The task is to find, among 11 crystals of space group C2, a crystal whose effective electron mass is 0.17 mₑ to within 0.02 mₑ. Each candidate is calculated separately using Quantum ESPRESSO with PBEsol.

For each candidate, the band gap from earlier calculations is listed below.

```
candidate    band gap (eV)
Zn2Sn2AsP3           0.558
Ga3In2P5             1.216
K2Hg3Ge2S8           1.438
Hf3Si3N8             1.757
Al4N3F3              2.947
Al2Ga2P3Cl3          1.068
Cs3RbO4              1.728
Mg2Zn3HgO6           0.582
ZrSi3O8              5.263
YAl2Ga2InN6          1.448
K2Hg3Pb2S8           0.797
```

Earlier results for crystals of space group C2 show that those with a larger band gap mostly have a larger effective electron mass, and I used this to guide my choice.

1. The first candidate is Al4N3F3, with an effective electron mass of 0.35 mₑ.
2. Above target, so the next candidate is Cs3RbO4, with a smaller band gap of 1.728 eV. It gives 0.58 mₑ.
3. Against the rule of thumb, Cs3RbO4 took the result further from the target. The band gap is clearly not the only factor, and the search goes on. Since the result is too high, I moved to Zn2Sn2AsP3, whose band gap is smaller at 0.558 eV. The result is 0.05 mₑ.
4. From a linear estimate over the last two runs, the band gap should be about 0.823 eV. The closest remaining candidate is K2Hg3Pb2S8 at 0.797 eV, which gives 0.52 mₑ.
5. Since the result is too high, I moved to Mg2Zn3HgO6, whose band gap is smaller at 0.582 eV. The result is 0.17 mₑ.

I therefore ended the search here, since this is the crystal I set out to find.